The question addressed by these WC calculations in SIESTA 5.4.2 is at which strain along [110] under uniaxial stress the volume per atom of PbTe (rock salt) equals 34.14 Å³, within a tolerance of 0.01 Å³. Runs can be performed at 0, +0.75, +1.5 and +2.25 %, and at no settings in between.

A first calculation at 0 % returns 33.87 Å³. At this point the result is too low. It is known that stretching a crystal usually gives it more volume. This points the search toward +1.5 %, where the value is 34.05 Å³. From the last two runs, a linear estimate puts the target at about +2.25 %. The closest setting available is +2.25 %, and there the result is 34.14 Å³. That value is close enough to the target of 34.14 Å³, and no further runs are needed.